**Finding a wanted effective hole mass among crystals that contain hafnium**

The question is which of 13 crystals that contain hafnium has an effective hole mass of 0.471 mₑ, within 0.090 mₑ. I calculated the effective hole mass for one candidate at a time, with LDA in VASP. Before these calculations, the structures were relaxed with PBEsol.

The minimum direct gap of every candidate is already known from earlier calculations. I have listed them below.

\begin{tabular}{lr}
\hline
candidate & minimum direct gap (eV) \\
\hline
HfSnPb2O6 (P4/m) & 2.27 \\
NaLaHf2O6 (I-42m) & 4.01 \\
Hf2CO6 (C2) & 4.03 \\
HfTiPb2O6 (P4/mmm) & 1.56 \\
Ba2Hf7S16 (R-3) & 1.70 \\
ZrHf3Se8 (I-42m) & 0.65 \\
HfZnSi2O7 (C2) & 4.05 \\
HfP2S6 (Fdd2) & 2.24 \\
Zr2HfSnO8 (Amm2) & 3.00 \\
ZrHfSi2O8 (Amm2) & 3.07 \\
HfSi2SnO8 (I-4m2) & 2.84 \\
Ba2Hf7Se16 (R-3) & 1.29 \\
ZrHfPb2O6 (P4mm) & 2.57 \\
\hline
\end{tabular}

For crystals that contain hafnium, earlier results link the two properties. Those with a larger minimum direct gap mostly have a larger effective hole mass. I picked candidates on that basis.

Zr2HfSnO8 came first. Its effective hole mass is 1.512 mₑ. Too high, so I picked HfTiPb2O6, whose minimum direct gap is smaller at 1.56 eV. Its result is 0.426 mₑ. This is the one. The search among the crystals stops here.